Determination of the strain along [1-100] under uniaxial stress that yields a target minimum direct gap in WMoTeSe3 (P3m1)

This study seeks the strain along [1-100] under uniaxial stress that brings the minimum direct gap of WMoTeSe3 (P3m1) to 1.46 eV, within 0.01 eV, by means of HSE06@PBE calculations with GPAW 26.7.0. Structural relaxation preceded the present calculations and was carried out with rev-vdW-DF2. Runs could be performed exclusively at -4.5, -3, -1.5 and 0 %, and no intermediate settings were considered.

The first run, at 0 %, gives 1.26 eV. A result that is too low at the outermost setting leaves only one direction open. The subsequent run therefore used −1.5 %, for which the value was 1.35 eV. The straight line through the preceding two runs meets the target at roughly −3.3 %. At the nearest available setting, −3 %, the result is 1.42 eV. A linear estimate from the last two runs gives about −3.9 %. The nearest setting that can be used is −4.5 %, yielding 1.46 eV. The value thus meets the target of 1.46 eV within the stated tolerance, and the search ends here after four runs.